The question considered here is at which biaxial strain in the (001) plane the in-plane stress of Cu2HgSnSe4 (I-42m) reaches 1.0 GPa, to within 0.1 GPa. It is answered by calculations with AM05 in SIESTA. The available settings are restricted to -2, -1, +1 and +2 %, and no intermediate values can be computed.

At −2 %, the starting point, the result is −1.2 GPa. At this stage the result is too low. It is known that more stretching needs more tensile stress, and the search therefore moves to +1 %, where the value is 0.5 GPa. According to a straight line through the last two points, the target lies at about +1.9 %. Of the available settings, +2 % is nearest. It yields 1.0 GPa. It agrees with the target of 1.0 GPa within the tolerance, which concludes the search.